The search looked for a lattice parameter b of 4.6621 Å, within 0.0100 Å, among 12 crystals of space group Immm that contain carbon. Each candidate was calculated in turn in UPET at the PET-MAD-S 1.6 level.

Each candidate's mean atomic mass had been known before the search and is given here.

```
candidate,mean atomic mass (u)
Sc3CoC4,30.2
TaNb2CN2,67.8
TiV2C3,31.0
ZrHf4C5,86.5
TaNb2C3,67.1
ZrHf2C3,80.7
HfTi2CN2,52.4
Ta3Mo2C5,79.5
Hf3CN2,95.9
TaV2C3,53.1
Ta2VC3,74.8
Zr3CN2,52.3
```

Earlier results for crystals of space group Immm that contain carbon showed that those with a higher mean atomic mass mostly had a larger lattice parameter b, and this guided the choice of candidates. The first candidate was HfTi2CN2, whose lattice parameter b came out as 4.4215 Å. To raise the value, ZrHf4C5 was calculated next, its mean atomic mass being 86.5 u and thus higher. The result was 4.6561 Å. The search ended here, since this was the crystal that had been sought.